**Biaxial strain in the (001) plane required for a target volume per atom in AlNi (CsCl type)**

Question: at which biaxial strain in the (001) plane does the volume per atom of AlNi (CsCl type) reach 12.47 Å³, within 0.01 Å³? The answer is obtained from revPBE calculations in GPAW. Calculations are available only at -1.5, -0.75, 0, +0.75 and +1.5 %.

The search begins at 0 % with a result of 12.34 Å³. It is known that stretching a crystal usually gives it more volume. As the value so far is too low, the search continued with +1.5 %. The result was 12.46 Å³. This is within the tolerance of the target, and the search ends.